The aim was an in-plane stress of -0.995 GPa for MnPS3 (C2/m), within 0.200 GPa, by adjusting the biaxial strain in the (001) plane. All runs were rev-vdW-DF2 calculations in VASP. The calculations can only be run at -1.6, -0.8, +0.8 and +1.6 %.

The first run, at +0.8 %, gave 1.027 GPa. So far the value had come out too high. As more stretching needs more tensile stress, the sensible next step was -1.6 %, and that run gave -2.239 GPa.

A straight line through the last two runs reaches the target at about -0.69 %. The nearest available setting is -0.8 %, which gave -1.086 GPa. That falls within the tolerance, so no further runs were needed.